# Target maximum atomic spin moment: a search over films that contain palladium

Target: a maximum atomic spin moment of 4.1 μB, within 0.1 μB, among 14 films that contain palladium. Candidates are computed one by one using PBEsol in VASP.

Below are the densities of states near the Fermi level of the candidates, as found in earlier calculations.

```
candidate	crystal structure	film	DOS within 0.2 eV of the Fermi level (states/eV per atom)
CoNiPd(110)	I4mm	5.5 Å	1.38
Mn2AgPdAs2(001)	P-4m2	6.5 Å	0.26
Ni3AuPd(100)	–	7 Å, Au at the surface	1.67
MnPdTe2(11-20)	P-3m1	6.2 Å	0.51
CoPdGe(100)	P4/nmm	7.1 Å	1.06
MnCoNiPd(110)	Pmm2	8.5 Å	0.98
Fe3Pd(111)	Cu3Au type	4.2 Å	1.30
Fe6PdPt(111)	–	8 Å, Pd at the surface	1.17
Mn3AuPd2(010)	Cmmm	6.0 Å	0.60
CoNi2Pd2(110)	I4mm	5.6 Å	1.58
Co6Pd(100)	C2/m	3.9 Å	1.38
Ni5Pd(001)	P2/m	6.1 Å	1.91
Co2Pd4Si3(010)	Amm2	15.5 Å	0.65
Fe2Co4Pd3(001)	–	12 Å, Fe at the surface	1.24
```

Earlier results show that, for films that contain palladium, the maximum atomic spin moment is mostly smaller when the density of states near the Fermi level is higher. This guides which candidate comes next.

Starting with Fe6PdPt(111), the maximum atomic spin moment comes out as 2.8 μB.

Since the value is too low, we pick Co2Pd4Si3(010) with its lower density of states near the Fermi level (0.65 states/eV per atom) and obtain 0.8 μB.

The result for Co2Pd4Si3(010) went against the expected trend, so factors besides the density of states near the Fermi level matter. The search goes on. Since the value is too low, we pick Mn2AgPdAs2(001) with its lower density of states near the Fermi level (0.26 states/eV per atom) and obtain 4.0 μB.

That matches 4.1 μB within tolerance, and this crystal is the one looked for, found after three runs.